## Search over strain along [111] under uniaxial stress for the maximum zone-centre phonon frequency without LO shift of MgSe (rock salt)

At which strain along [111] under uniaxial stress does the maximum zone-centre phonon frequency without LO shift of MgSe (rock salt) reach 186.01 cm⁻¹, within 0.50 cm⁻¹? Calculations with HSE06 in VASP 6.6.1 answer this. Values are available at -3, -2, -1 and 0 %. Other settings have no entries.

The first run, at 0 %, gives 182.55 cm⁻¹. The first result, from an end setting, was too low. Settings on one side are all that is left. We try -2 % next. The result is 189.13 cm⁻¹. The last two runs give a linear estimate of about -1.1 %. The next run is at -1 %, the nearest available setting. It gives 185.92 cm⁻¹. The result is within the tolerance, so no further run is needed.